**Crystals with the cubic Laves structure: selection by bulk modulus**

The aim was to find which of 12 crystals with the cubic Laves structure had a bulk modulus of 35.2 GPa, within 5.0 GPa. The bulk modulus was calculated with r2SCAN in GPAW 26.7.0 for one candidate at a time.

Values of the volume per atom for each candidate were available from earlier calculations and are listed in the following table.

```
candidate  volume per atom (Å³)
BaRh2                    20.678
CaPd2                    18.915
NaPt2                    17.714
YAl2                     20.171
MgPt2                    17.269
KBi2                     36.178
SrPt2                    20.062
KSb2                     32.133
YPt2                     18.696
HfZn2                    16.145
LuAl2                    19.035
BaPt2                    21.569
```

In earlier results for crystals with the cubic Laves structure, crystals whose volume per atom was larger mostly had a lower bulk modulus. Candidates were chosen with this in mind.

1. The first candidate was LuAl2, whose bulk modulus came out as 91.8 GPa.
2. Being too high, the result led to the choice of KSb2, a crystal with a larger volume per atom of 32.133 Å³, which yielded 35.8 GPa.

The value agreed with the target of 35.2 GPa, so this crystal was taken as the one sought.